Task: find the pressure that gives Al2CuIr (P4/mmm) a maximum zone-centre phonon frequency without LO shift of 384.48 cm⁻¹, within 2.00 cm⁻¹. The answer comes from PET-MAD-S 1.6 calculations done in UPET. Only 0, 2, 4 and 8 GPa are possible as settings for the runs.

At 2 GPa, the first value is 388.85 cm⁻¹.
The value lies above the target. Since the direction is not yet known, a second run follows at 8 GPa. It gives 411.71 cm⁻¹.
By a linear estimate from the last two runs, the target lies at about 0.9 GPa. The next run uses the nearest setting, 0 GPa, and gives 381.24 cm⁻¹.
The target of 384.48 cm⁻¹ falls between two neighbouring settings, 0 GPa and 2 GPa. Neither result is close enough. The closer of the two is 0 GPa, which gives 381.24 cm⁻¹. Drawing a straight line between the results, the target corresponds to about 0.9 GPa.